The biaxial strain in the (001) plane is to be found at which NiCu3 (Pmmm) has a volume per atom of 11.57 Å³, within 0.03 Å³. Calculations are done with PBE in VASP. The available settings are limited to -3.6, -2.4, -1.2 and 0 %.

The search begins at 0 %, which gives 11.65 Å³. So far the result is too high. It is known that stretching a crystal usually gives it more volume. The next setting was therefore -2.4 %, which gave 11.38 Å³. The last two runs, joined by a straight line, point to about -0.7 %. At -1.2 %, the nearest available, 11.51 Å³ is obtained. No setting meets the target. The results for the neighbouring settings -1.2 % and 0 % bracket 11.57 Å³, yet both fall outside the tolerance. -1.2 % comes closest, at 11.51 Å³. A straight line between the two results reaches the target near -0.7 %.